# Target mean nearest-neighbour distance of Ti3VSi4 (Pmmm) by varying the strain along [100] under uniaxial stress

Question: which strain along [100] under uniaxial stress gives Ti3VSi4 (Pmmm) a mean nearest-neighbour distance of 2.5434 Å, to within 0.0020 Å? Runs with VASP 6.6.1 at the PBEsol level settle it. No setting other than -2.4, -1.2, 0, +1.2 and +2.4 % can be run.

The run at 0 % comes first and gives 2.5570 Å.

With the value too high and given that stretching a crystal usually moves its atoms apart, the search continues at −2.4 %: 2.5431 Å. That is within tolerance, so no further run is needed. The search took two runs.